Among 11 crystals that contain germanium, a crystal with a mean nearest-neighbour distance of 1.942 Å within 0.020 Å is sought. The candidates are calculated one after another with PET-MAD-S 1.6+D3(BJ) in UPET. The following table gives the mean atomic mass of every candidate, which is known in advance.

| candidate | structure | mean atomic mass (u) |
|---|---|---|
| HfGeN2O | Cc | 59.0 |
| GeSiC2 | P-4m2 | 31.2 |
| GeSn3O8 | C2/m | 46.4 |
| BaAlGeH | P3m1 | 59.5 |
| GeTeO4 | Cmmm | 44.0 |
| BaLiAgGeSe4 | I-4 | 80.1 |
| Ru4SiGe3 | R3 | 81.3 |
| In2Ge2O7 | C2/m | 44.3 |
| GePbC2 | P3m1 | 76.0 |
| GeSe2 | I-42d | 76.9 |
| Si8GeSnC10 | Pm | 26.8 |

Earlier results indicate that, within crystals that contain germanium, the mean nearest-neighbour distance mostly rises with the mean atomic mass: those with a higher mean atomic mass have a larger mean nearest-neighbour distance. The search was directed on this basis.

The first candidate is Si8GeSnC10, for which a mean nearest-neighbour distance of 1.891 Å is obtained. To raise the result, a crystal with a higher mean atomic mass is selected: GeSiC2 (31.2 u). Its calculation yields 1.911 Å. From a straight line through the last two points, the target is expected near a mean atomic mass of 38.0 u. Among those remaining, GeTeO4 (44.0 u) is nearest, and its calculation gives 1.949 Å. This crystal is therefore the one that was sought, and the search was concluded after three runs.